Finding the share of S replaced by Sb that gives Bi2S3 (R-3m) a chosen lattice parameter a

The question: at which share of S replaced by Sb does the lattice parameter a of Bi2S3 (R-3m) reach 4.0183 Å, within 0.0030 Å? Calculations with MACE-MPA-0+D3(BJ) in MACE answer it. Runs are available only at 0, 4.76, 8.33 and 16.67 %.

The starting point is 8.33 %. There the value is 4.0265 Å. The value lies above the target. One point does not fix the direction. So we try 0 % next, which gives 4.0027 Å.

The last two runs define a straight line. That line hits the target at roughly 5.5 %. The run at 4.76 %, the nearest setting, gives 4.0185 Å. The target was 4.0183 Å. This result lies within the tolerance, so we stop after three runs.